At which biaxial strain in the (10-10) plane does the volume per atom of Mo6SnS8 (R-3) reach 19.10 Å³, within 0.02 Å³? I answer this question with calculations using SevenNet-0 in SevenNet. The available data are limited to the settings -0.8, 0, +0.8 and +1.6 %.

The run at −0.8 %, with which I began, gives 18.83 Å³.

The search has so far produced a value that is too low. As stretching a crystal usually gives it more volume, the setting to try next is +0.8 %. Its result is 19.10 Å³.

The result falls within the tolerance, and two runs were enough to reach it.